The task is to find the thickness of a film with (100) faces at which the mean nearest-neighbour distance of Ta2Nb3N5 (C2) reaches 2.1300 Å, to within 0.0030 Å. Calculations with PET-OMat-S in UPET 0.3.1 are used to answer it. For this study, calculations are possible at 5.2, 10.3, 15.5 and 20.7 Å and at no other setting.

A first calculation at 15.5 Å yields 2.1861 Å. That is too high. To establish the direction, a second run at 5.2 Å was made, giving 2.1287 Å. This meets the target of 2.1300 Å within tolerance. The search is complete after two runs.